For SrMg2BiSb (P3m1), the question is which share of Mg replaced by Cd brings the lattice parameter b to 4.8529 Å, within 0.0030 Å. This is answered by calculations with PET-OMat-S in UPET 0.3.1. Runs are limited to 0, 25, 50, 75 and 100 %, and no intermediate settings are available.

A first calculation is made at 25 % and gives 4.8179 Å. The value falls short of the target. Since one run alone does not indicate the direction, we try 50 % next and obtain 4.8268 Å.

The direction was correct, but the step was not large enough, so a run at 75 % follows. It yields 4.8518 Å. The result is within the tolerance of the target value, so no further runs are needed.